Tuning the mean nearest-neighbour distance of Au2PbP2 (Cmcm) by varying the biaxial strain in the (010) plane

I wanted to know at which biaxial strain in the (010) plane the mean nearest-neighbour distance of Au2PbP2 (Cmcm) would come to 2.441 Å, within 0.001 Å. This was worked out with PET-OMat-S calculations in UPET 0.3.1. We were able to run the calculations at -1.5, -0.75, 0, +0.75 and +1.5 % and at no other settings.

At -1.5 %, the first calculation gave 2.417 Å. At this point the value was too low. From physics, stretching a crystal usually moves its atoms apart. Following this, 0 % was run next and gave 2.428 Å.

A straight line through the last two runs reached the target at about +1.77 %. The nearest available setting was +1.5 %, which gave 2.440 Å. This met the target of 2.441 Å within the tolerance, so the search was complete.